# Screening crystals of space group I-42m for a target density

The aim is to find, among 12 crystals of space group I-42m, a crystal whose density is 3.4 g/cm³ to within 0.2 g/cm³. Candidates are calculated one after another using LDA in SIESTA.

For all candidates, the mean atomic mass is available in advance, as follows.

\begin{tabular}{lr}
\hline
candidate & mean atomic mass (u) \\
\hline
Cu3SbTe4 & 102.8 \\
Cu2ZnSnSe4 & 78.4 \\
Zn2AlAgS4 & 49.2 \\
Zn2AlAgSe4 & 72.7 \\
VAu4O4 & 100.3 \\
Zn2AlAgTe4 & 97.0 \\
Si7Sn & 39.4 \\
Pd4Se3O & 84.8 \\
Ga4SbAsP2 & 67.2 \\
Mg2GaAgS4 & 44.3 \\
Cs2RbTaO8 & 55.0 \\
Ga3InTe4 & 104.3 \\
\hline
\end{tabular}

Among crystals of space group I-42m, a higher mean atomic mass has in earlier results mostly gone together with a higher density. The search makes use of this tendency. The search starts with Cu2ZnSnSe4, and the result is 5.8 g/cm³. The result is too high, so a crystal with a lower mean atomic mass is taken next: Cs2RbTaO8, with a mean atomic mass of 55.0 u. It gives 5.5 g/cm³. Being too high, the last result points to a lower mean atomic mass. Mg2GaAgS4, with 44.3 u, is calculated next and gives 3.4 g/cm³. Since the value is sufficiently close to the target of 3.4 g/cm³, this is the crystal that was being looked for. The search required three runs.